The task is to find, among 12 crystals of space group P4/mmm, one whose Debye temperature is 538.58 K to within 20.00 K. Each candidate is calculated separately with PBE in Quantum ESPRESSO.

The table below lists the volume per atom of every candidate, taken from earlier calculations.

```
candidate  volume per atom (Å³)
NaLaSbI                    35.1
AgAu                       17.8
MnPd                       14.8
Al2NiRh                    12.9
ZrTiPb2O6                  13.6
NiIr                       12.8
LiInS                      22.3
ScH2F                      15.4
YSc2GaN4                   12.1
Ba2AlSbO6                  13.3
ScInN2                     12.3
Cd2SeS                     22.0
```

Earlier results for crystals of space group P4/mmm show that those with a larger volume per atom mostly have a lower Debye temperature. This guides the choice.

First, MnPd is calculated. The result is 325.59 K. Too low. A smaller volume per atom should help, so the next candidate is YSc2GaN4, with a volume per atom of 12.1 Å³. It gives 685.85 K. A straight line through the last two results puts the target at a volume per atom of about 13.2 Å³. Among the remaining candidates, Ba2AlSbO6 comes nearest, with 13.3 Å³, and gives 534.36 K. Its value matches the target of 538.58 K within the tolerance, and the search stops after three runs.